Using r2SCAN0 in VASP, the band gap is calculated for one candidate after another, in order to find which of 12 crystals that contain antimony reaches 1.571 eV within 0.040 eV. Before these calculations, the structures were relaxed with PBE.

The table below lists the mean atomic mass of each candidate, which is already known.

\begin{tabular}{lrr}
\hline
candidate & structure & mean atomic mass (u) \\
\hline
Al3SbP2 & Imm2 & 44 \\
AlGa3Sb4 & P3m1 & 90 \\
Bi2Sb2Te3Se3 & Pm & 128 \\
Ga4SbP3 & P-43m & 62 \\
Ga2SbAs & P-4m2 & 84 \\
Ag5HgSbO6 & P-31c & 74 \\
Al2B3Sb5 & I-4m2 & 70 \\
Sr6BiSbN2 & Fm-3m & 88 \\
B3SbP2 & Imm2 & 36 \\
RuSb2 & Pnnm & 115 \\
Al2GaSb3 & Imm2 & 81 \\
Al2GaSb3 & Cm & 81 \\
\hline
\end{tabular}

The choice is guided by earlier results for crystals that contain antimony: where the mean atomic mass is higher, the band gap mostly takes a smaller value.

The first crystal calculated is RuSb2, with a result of 1.387 eV.

As the value falls short of the target, the next candidate should have a lower mean atomic mass. This is AlGa3Sb4, at 90 u, which gives 1.498 eV.

The last two results, joined by a straight line, point to a mean atomic mass of about 74 u. The nearest candidate left is Ag5HgSbO6 (74 u), which gives 1.563 eV.

This crystal therefore satisfies the condition, and the search ends after three runs.